The aim is to identify, among 12 crystals that contain magnesium, a crystal whose mean nearest-neighbour distance is 1.8290 Å within 0.0400 Å. Calculations with RPBE in GPAW are performed on one candidate at a time.

For all candidates, the mean atomic mass is available beforehand and appears in the table that follows.

| candidate | mean atomic mass (u) |
|---|---|
| MgSiO3 (R3c) | 20.1 |
| MgF2 (fluorite) | 20.8 |
| Mg3ZnO4 (Pm-3m) | 25.3 |
| MgPbTeSe (P3m1) | 109.5 |
| MgZn3Te4 (P-43m) | 91.4 |
| MgS (rock salt) | 28.2 |
| MgHgS2 (P-4m2) | 72.3 |
| MgHgTeSe (R3m) | 107.9 |
| Mg2ZnO3 (P-3m1) | 27.0 |
| Mg3ZnTe4 (P-43m) | 81.1 |
| MgTe (wurtzite) | 76.0 |
| MgSiN2 (P3m1) | 20.1 |

Earlier results for crystals that contain magnesium show that those with a higher mean atomic mass mostly have a larger mean nearest-neighbour distance, and this tendency guides the choice of candidates.

The initial candidate, Mg3ZnO4, gives a value of 2.1586 Å.

This result is too high, so a crystal with a lower mean atomic mass is taken next: MgSiO3, whose mean atomic mass is 20.1 u. It gives 1.8368 Å.

The target is reached with MgSiO3, at 1.8368 Å, after two runs in total.